We look for a crystal among 11 crystals that contain arsenic with a density of 5.4 g/cm³, to within 0.1 g/cm³. Each candidate is calculated separately, using r2SCAN in VASP 6.6.1.

For every candidate, the mean atomic mass is known beforehand and given below.

```
candidate    structure  mean atomic mass (u)
Ga3InAs4         P-4m2                    78
MnAs       zinc blende                    65
In3Sb2As          P3m1                   110
Ga4As3P          I-42m                    67
As2S          I4_1/amd                    61
AsTe2           rutile                   110
GaAlAs2            R3m                    62
BAs        zinc blende                    43
GaAs             I-4m2                    72
Ga4AsP3          I-42m                    56
Y2AsN             R-3m                    67
```

Earlier results for crystals that contain arsenic show that those with a higher mean atomic mass mostly have a higher density. This guides which candidate to try next. The search begins with In3Sb2As, whose density is 5.6 g/cm³. That is too high, so the next candidate has a lower mean atomic mass: Ga3InAs4, with 78 u. It gives 5.4 g/cm³. This crystal therefore meets the target of 5.4 g/cm³, and the search is complete after two runs.